Searching among films that contain gallium for a given surface energy

The question is which of 13 films that contain gallium has a surface energy of 0.9 J/m² to within 0.1 J/m². The surface energy is obtained candidate by candidate from PBEsol calculations in VASP 6.6.1. The following table gives the mean nearest-neighbour distance of every candidate, as found in earlier calculations.

| candidate | crystal structure | film | mean nearest-neighbour distance (Å) |
|---|---|---|---|
| AlGa4N5(100) | I-4 | 7.1 Å | 1.8667 |
| Al2Ga2GeO8(001) | C2/m | 22.9 Å | 1.8320 |
| Li2GaIr(110) | F-43m | 4.2 Å | 2.5006 |
| AlGa2InP4(010) | Cm | 3.9 Å | 2.3145 |
| Al2GaAs2P(100) | Imm2 | 5.9 Å | 2.3990 |
| Ga4InSb5(11-20) | R3m | 8.8 Å | 2.6593 |
| Ga2CuSiN4(11-20) | P-6m2 | 8.0 Å | 1.8296 |
| Ga2O3(001) | C2/m | 11.3 Å | 1.8499 |
| GaAlN2(010) | Pmc2_1 | 10.9 Å | 1.8663 |
| AlGaO3(100) | C2/m | 5.8 Å | 1.8389 |
| AlGa2As2P(010) | Cm | 4.0 Å | 2.3373 |
| AlGa2P3(11-20) | P3m1 | 5.8 Å | 2.3367 |
| Al2Ga4Sb3As3(010) | Cm | 6.3 Å | 2.5078 |

Since earlier results for films that contain gallium show that a larger mean nearest-neighbour distance mostly comes with a lower surface energy, we choose the next candidate with this in mind.

For the first candidate, Ga2CuSiN4(11-20), the calculation gives 1.7 J/m². That is too high, so the next candidate should have a larger mean nearest-neighbour distance: AlGa2P3(11-20), with 2.3367 Å, which gives 1.0 J/m². This is the crystal we were looking for, so the search ends here after two runs.